The question here is which strain along [110] under uniaxial stress brings the density of Ba2ZrPbO6 (P4/mmm) to 7.11 g/cm³, within 0.01 g/cm³. We answer it with PET-OMat-S+D3(BJ) calculations in UPET. The possible settings are -2, -1, 0, +1 and +2 %. Runs at other values are not an option.

The search opens at 0 %, with a result of 7.18 g/cm³.

Physics gives a clear hint here, since stretching a crystal usually lowers its density. As the value so far is too high, the next step is +2 %, which yields 7.11 g/cm³. That is within the tolerance, so the search ends here after two runs.